## Strain normal to the plane of ZnBeTeS (Cm) as a function of biaxial strain in the (001) plane

For ZnBeTeS (Cm), the biaxial strain in the (001) plane is to be found at which the strain normal to the plane equals -1.2 % to within 0.1 %. The question is answered by calculations with MACE-MPA-0, using MACE. No settings other than -1.6, -0.8, +0.8 and +1.6 % were considered in the calculations.

First, a run at +0.8 % is performed, giving -0.6 %. The next run used +1.6 %, which gave -1.2 %. This setting was chosen on the side indicated by physics, since a crystal that is stretched in a plane usually gets thinner across it and the preceding value was too high. The target -1.2 % is thereby reached within the tolerance, and no further runs were made.